**The effective electron mass of crystals that contain germanium: looking for a match**

Which of 11 crystals that contain germanium has an effective electron mass of 0.309 mₑ, within 0.007 mₑ? We calculate the effective electron mass with AM05 in SIESTA 5.4.2, one candidate at a time. All calculations start from crystal structures relaxed with PBEsol. Earlier calculations give us a starting point: the minimum direct gap of each candidate, shown in the table below.

```
candidate,minimum direct gap (eV)
Si5GeN8 (Pm),4.1
SiGe (R3m),0.7
Si3Ge3N8 (R3),3.2
SiGeO4 (P-42_1m),2.6
GeSn2N4 (P2_1/m),0.6
Zn2GeSn2O8 (C2/m),1.7
HfSi2GeO8 (Imm2),2.5
Si2GeSnO8 (Imm2),2.3
Ge2PNO (Cc),2.2
Mg2GeO4 (spinel),3.2
Hf2GeN4 (P2_1/m),1.5
```

Among crystals that contain germanium, a larger minimum direct gap usually goes with a larger effective electron mass, according to earlier results. This helps us decide which candidate to try next.

We begin with Ge2PNO, which gives 0.266 mₑ. That is too low, so next we take a crystal with a larger minimum direct gap: SiGeO4, whose minimum direct gap is 2.6 eV. It gives 0.356 mₑ. Too high. The next candidate should have a smaller minimum direct gap, so we pick Si2GeSnO8, with 2.3 eV, and get 0.309 mₑ. This is the crystal we were looking for.